Finding the biaxial strain in the (001) plane that gives GaInTeS (Pm) the wanted minimum direct gap

Here's the question: at which biaxial strain in the (001) plane does the minimum direct gap of GaInTeS (Pm) reach 1.404 eV, to within 0.010 eV? We answer it with HSE06@PBE calculations in GPAW 26.7.0. Before any of these calculations, the crystal structures had been relaxed with PBE, which is another method. Here the choice is fixed in advance: a run is possible at 0, +0.8, +1.6 and +2.4 % and at no other setting.

First we try 0 %, which gives 1.608 eV. Look at where we started: an end of the range, and the value was already too high. Only one direction is left, so we go to +0.8 %, which gives 1.536 eV. If the change were linear, the target would be at about +2.27 %. Nearest to that is +2.4 %, and the run there gives 1.405 eV. Close enough to 1.404 eV, and the search ends after three runs.